# Finding the biaxial strain in the (0001) plane that gives LiAlO2 (R-3m) its wanted maximum zone-centre phonon frequency without LO shift

For LiAlO2 (R-3m), we search for the biaxial strain in the (0001) plane that yields a maximum zone-centre phonon frequency without LO shift of 746 cm⁻¹ within 3 cm⁻¹, running PBEsol calculations in VASP 6.6.1. Only the settings -2.4, -1.2, 0, +1.2 and +2.4 % enter the calculations, so the answer must come from among them.

The search starts at −1.2 %, where the result is 729 cm⁻¹.

We need a second point to find the direction, as the result is too low. At 0 %, the calculation yields 714 cm⁻¹.

The linear estimate from the last two runs points to about −2.6 %. We run the nearest available setting, −2.4 %, and obtain 745 cm⁻¹.

The value now falls within the tolerance, which ends the search after three runs.